Among 13 crystals of space group Cm, I want the one whose maximum zone-centre phonon frequency without LO shift comes to 356 cm⁻¹ within 20 cm⁻¹. The maximum zone-centre phonon frequency without LO shift is calculated with PET-MAD-S 1.6 in UPET 0.3.1, candidate by candidate. Earlier calculations give the following bulk modulus for the candidates:

| candidate | bulk modulus (GPa) |
|---|---|
| Ti2RuWO8 | 165 |
| Ta2Nb3N5 | 280 |
| Ge4Sb2IBr | 32 |
| Mg2ZnCdS4 | 62 |
| GaIn4Sb5 | 44 |
| ZrHfTi2N4 | 227 |
| Zr4HfV2N7 | 224 |
| Zr2HfTiSi8 | 126 |
| Y5GaN6 | 122 |
| Al3GaB2P6 | 98 |
| Si2Ge3Pb5 | 46 |
| Al8GaInSb10 | 50 |
| TaNb5AsP5 | 166 |

Among crystals of space group Cm, a higher bulk modulus has mostly gone with a higher maximum zone-centre phonon frequency without LO shift in earlier results, so I let the bulk modulus guide my choice.

Run 1 is GaIn4Sb5, giving 199 cm⁻¹. Since the value is too low, I pick Al3GaB2P6, whose bulk modulus is higher at 98 GPa. Result: 662 cm⁻¹. Taking the last two results as a straight line, the target lies at a bulk modulus near 62 GPa, so I calculate Mg2ZnCdS4 (62 GPa) next: 357 cm⁻¹. It matches 356 cm⁻¹ within the tolerance, so this is the crystal I wanted.